The search concerns 12 crystals that contain silver, and the goal is a mean nearest-neighbour distance of 2.85 Å, within 0.02 Å. With PBE in GPAW, the candidates are calculated one at a time.

As a guide, the known mean atomic mass of each candidate is collected in the table that follows.

\begin{tabular}{lrr}
\hline
candidate & structure & mean atomic mass (u) \\
\hline
LiAgPbN2 & P-4m2 & 70.00 \\
Zn2CoAg & P4/mmm & 74.39 \\
LiAgGe2B2 & P-3m1 & 46.95 \\
Cs2InAgI6 & Fm-3m & 124.99 \\
Ag4BrCl3 & Pm-3m & 77.22 \\
InCd2Ag4Pd & R-3m & 109.69 \\
Co5CuAg6 & P3m1 & 83.79 \\
KAlAgF5 & Pmmm & 33.62 \\
InAgS2 & I-42d & 71.70 \\
YTaCu8Ag2 & R3m & 82.83 \\
In8AgAu & C222 & 122.34 \\
Al4CoAgRu2 & R-3m & 59.61 \\
\hline
\end{tabular}

Within crystals that contain silver, earlier results show the mean nearest-neighbour distance mostly rising as the mean atomic mass does, so that a higher mean atomic mass points to a larger mean nearest-neighbour distance. This guides the selection.

We begin with Al4CoAgRu2, which gives 2.51 Å. This is too low, so a crystal with a higher mean atomic mass comes next: Co5CuAg6, with 83.79 u. It gives 2.63 Å. Since the value falls short of the target, the search moves to InCd2Ag4Pd, whose mean atomic mass of 109.69 u is higher. Its result is 2.85 Å. Here the target of 2.85 Å is met, and the crystal in question has been found after three runs.